**Dependence of the maximum zone-centre vibration frequency of InP (zinc blende) on share of In replaced by Ga**

Calculations with PBEsol, carried out in the unnamed plane-wave code, are used to find the share of In replaced by Ga that brings the maximum zone-centre vibration frequency of InP (zinc blende) to 316.9 cm⁻¹, within 2.0 cm⁻¹. Of all possible settings, only 0, 25, 50, 75 and 100 % are covered by calculations.

Starting at 75 % yields 356.8 cm⁻¹. Since one run cannot show the direction, a second is made at 25 % after this high value. It returns 327.4 cm⁻¹. Drawing a straight line through the two latest results puts the target near 7 %. At 0 %, the nearest setting, the result is 317.5 cm⁻¹. That result meets the target of 316.9 cm⁻¹ within the tolerance, so no further runs are needed.